# The number of layers that gives WS2 (P6_3/mmc) a chosen minimum direct gap

At which number of layers does the minimum direct gap of WS2 (P6_3/mmc) come to 1.931 eV, within 0.006 eV? Calculations with LDA in PySCF answer this. The crystal structures come from an earlier relaxation with a different method, PBE+D3(BJ). Only the settings 1, 2, 3 and 4 layers are available for this search.

Starting at 3 layers, the calculation gives 1.865 eV. The result lies below the target. A second run at 1 layer shows the direction and gives 1.985 eV. The target lies between the results at 1 layer and 3 layers, so the next run uses 2 layers, which lies between them. It gives 1.935 eV. The value falls within the tolerance of the target, which ends the search.